Using CP2K with PBE, we search for the biaxial strain in the (001) plane that gives HfSn3O8 (P2/m) a volume per atom of 12.624 Å³, accepting any result within 0.020 Å³ of this value. The setup permits computations at -1.2, 0, +1.2 and +2.4 %, and no further settings are included in the series.

A first calculation at 0 % gives a value of 12.743 Å³. As the current result is too high and stretching a crystal usually gives it more volume, the search continues on the side this indicates, with -1.2 %. That run gives 12.627 Å³. That is close enough to the target, so the search stops at this point, having taken two runs.